## Pressure as a control on the density of GeSb2Te2Se2 (R-3m)

The task is to find the pressure at which GeSb2Te2Se2 (R-3m) has a density of 6.504 g/cm³, to within 0.010 g/cm³. The calculations use r2SCAN in VASP 6.6.1. Only the settings 0, 0.5, 1 and 2 GPa are available for runs.

The search begins at 0 GPa, with a result of 6.446 g/cm³. So far the result is too low. We know that pressure raises the density. This points to 1 GPa as the next setting, which gives 6.561 g/cm³. The linear estimate from the last two runs is about 0.50 GPa. We use the closest setting, 0.5 GPa, and get 6.505 g/cm³. This falls within the tolerance. The search is complete after three runs.